At what biaxial strain in the (001) plane does the density of Ba2TiSnO6 (P4/mmm) come to 6.411 g/cm³, within a tolerance of 0.010 g/cm³? Calculations with PBE in the unnamed plane-wave code are used to find out. Calculations for this entry are available only at -1.6, -0.8, 0, +0.8 and +1.6 %.

The opening run is made at 0 % and comes out at 6.484 g/cm³. Given that stretching a crystal usually lowers its density, a result that is too high calls for a move toward +0.8 %. The run there gives 6.416 g/cm³. With this the result falls inside the tolerance, so no further runs are needed.